The task: among 9 crystals of three elements, find one with a c-axis lattice thermal conductivity at 300 K of 21.2 W/(m K), give or take 0.8 W/(m K). Each candidate is calculated separately with PBEsol, using the unnamed code. The table below lists the Debye temperature of each candidate, known from earlier calculations.

```json
[
  {"candidate": "Cd3Hg2Te5", "structure": "R3m", "elastic Debye temperature (K)": 149.48},
  {"candidate": "ZnCdSe2", "structure": "P3m1", "elastic Debye temperature (K)": 215.72},
  {"candidate": "Hg2SeS", "structure": "I-42d", "elastic Debye temperature (K)": 154.69},
  {"candidate": "Hg4Te3Se", "structure": "P-4m2", "elastic Debye temperature (K)": 137.89},
  {"candidate": "CdPbAs2", "structure": "I-42d", "elastic Debye temperature (K)": 182.81},
  {"candidate": "Al4GaAs5", "structure": "I-4", "elastic Debye temperature (K)": 368.92},
  {"candidate": "Ga5Sb4As", "structure": "R3m", "elastic Debye temperature (K)": 263.65},
  {"candidate": "Ga4In3As7", "structure": "R3m", "elastic Debye temperature (K)": 279.65},
  {"candidate": "InCuSe2", "structure": "P-4m2", "elastic Debye temperature (K)": 228.25}
]
```

Among crystals of three elements, a higher Debye temperature has mostly gone with a higher c-axis lattice thermal conductivity at 300 K in earlier results, which tells us where to look. As a first try we take Cd3Hg2Te5. The calculated c-axis lattice thermal conductivity at 300 K is 1.6 W/(m K). Since the result is too low, Ga4In3As7 comes next. Its Debye temperature of 279.65 K is higher. The calculation gives 10.9 W/(m K). This is too low, so a crystal with a higher Debye temperature is chosen next: Al4GaAs5, with a Debye temperature of 368.92 K. It gives 37.6 W/(m K). At this point the exercise has a clear outcome. Following the rule, the wanted crystal should have a Debye temperature from 279.65 K to 368.92 K, but no untried candidate lies in that interval. Of the crystals we did compute, Ga4In3As7 came nearest, with 10.9 W/(m K). In all, the search took three runs.